## Search among crystals that contain aluminium for a specified density of states near the Fermi level

Using VASP 6.6.1 with PBEsol, 16 crystals that contain aluminium are screened one at a time for a density of states near the Fermi level of 0.55 states/eV per atom, within 0.02 states/eV per atom. From earlier calculations, the mean nearest-neighbour distance of each candidate is:

```
candidate          mean nearest-neighbour distance (Å)
Zr4Al2CN (P-3m1)                                  2.44
Al3CoNiCu (P4mm)                                  2.47
AlIn2Sb3 (P-3m1)                                  2.93
Sr5AlHg4 (P4/mmm)                                 3.39
Y2V2AlSb (Amm2)                                   2.77
VAlCo2 (Heusler)                                  2.46
Mg7Al (P-6m2)                                     3.09
Nb2AlCu (Pmmm)                                    2.71
Al2InSbN2 (I-4m2)                                 2.09
Al2Ga2Sb3N (Pm)                                   2.30
TiAlN2 (Pmmn)                                     2.03
Cr2AlCuTe6 (R3)                                   2.67
Hf4Al3 (P6/mmm)                                   2.75
TiAlAgRu (I-4m2)                                  2.64
Ti4AlSnC2 (P-6m2)                                 2.30
Al6Cu2Rh (P2/m)                                   2.50
```

For crystals that contain aluminium, earlier results link a larger mean nearest-neighbour distance to a higher density of states near the Fermi level in most cases. The choice of candidates follows that trend.

Run 1: Al2InSbN2, with 0.36 states/eV per atom.

Too low. Moving to a larger mean nearest-neighbour distance, the next candidate is VAlCo2 (2.46 Å), which gives 0.55 states/eV per atom.

Target of 0.55 states/eV per atom met. This crystal is the one the search was after.